Here we search for the share of Se replaced by Te that gives HfSnSe2S2 (P3m1) a volume per atom of 26.1 Å³, within 0.1 Å³. Each run is a calculation with PBE+D3(BJ) in the unnamed plane-wave code. We can only run the calculations at the following settings: 0, 16.7, 66.7, 83.3 and 100 %. Values in between are not available.

The first run, at 66.7 %, gives 25.5 Å³. This value is below the target. With only one run, we cannot yet tell which direction helps, so we try 0 % next and get 23.7 Å³.

The linear estimate from the last two runs is about 89 %. The closest setting we can use is 83.3 %, which gives 25.8 Å³. Following a straight line through the last two runs, the target should be at about 95 %. So we try 100 %, the nearest available setting, and get 26.2 Å³. This falls within the tolerance, so the search is finished.

Below you will find all of the runs above, listed in the order in which they were done.

```
share replaced (%)	volume per atom (Å³)
66.7	25.5
0	23.7
83.3	25.8
100	26.2
```